**Setting the mean nearest-neighbour distance of Al6As5P (Pm) by share of As replaced by Sb**

For Al6As5P (Pm), the share of As replaced by Sb is sought that brings the mean nearest-neighbour distance to 2.42 Å, within 0.01 Å, using PBEsol calculations in VASP 6.6.1. Calculations are available only at 0, 40, 60, 80 and 100 %.

The search starts at 80 %, which gives 2.53 Å. This is too high, and a single run does not show which way to go. A second run at 40 % gives 2.47 Å. The linear estimate from the last two runs is about 7 %. The closest setting available is 0 %, which gives 2.43 Å. The result lies close enough to 2.42 Å, within the tolerance, and the search is complete.

For reference, the full set of runs follows in chronological order.

```
share replaced (%)  mean nearest-neighbour distance (Å)
80                                                 2.53
40                                                 2.47
0                                                  2.43
```